# Screening crystals of three elements for a target minimum direct gap

Target: a minimum direct gap of 2.642 eV, within 0.100 eV, among 16 crystals of three elements. Candidates are calculated sequentially with PW91 in SIESTA. All structures were first relaxed with PBE and then used unchanged in the calculations. The table below gives the known mean atomic mass of every candidate.

| candidate | structure | mean atomic mass (u) |
|---|---|---|
| HfGeO4 | Cmmm | 52.5 |
| ZnGa2S4 | I-4 | 47.6 |
| CsClO3 | Pmn2_1 | 43.3 |
| LiAlO2 | P4_12_12 | 16.5 |
| Al2InN3 | Cmc2_1 | 35.1 |
| MgZn2O3 | Imm2 | 33.8 |
| NaLiC2 | C2 | 13.5 |
| In3BiO6 | R3 | 64.9 |
| TiSiO4 | F-43m | 23.3 |
| V2Zn2O7 | C2/m | 31.3 |
| HfSn3O8 | Pm | 55.2 |
| SrZrO3 | Imma | 45.4 |
| NbTl3Se4 | I-43m | 127.7 |
| AlSbO4 | P3_121 | 35.5 |
| ScGa3O6 | Cm | 35.0 |
| GeSn3O8 | Pmmm | 46.4 |

The search draws on a trend seen in earlier results for crystals of three elements, where a higher mean atomic mass mostly comes with a smaller minimum direct gap.

The first candidate is ScGa3O6, with a calculated minimum direct gap of 2.431 eV. The result lies below the target. We therefore move to a lower mean atomic mass and try V2Zn2O7 (31.3 u), which gives 2.572 eV. The value is close enough to 2.642 eV, so this is the crystal required.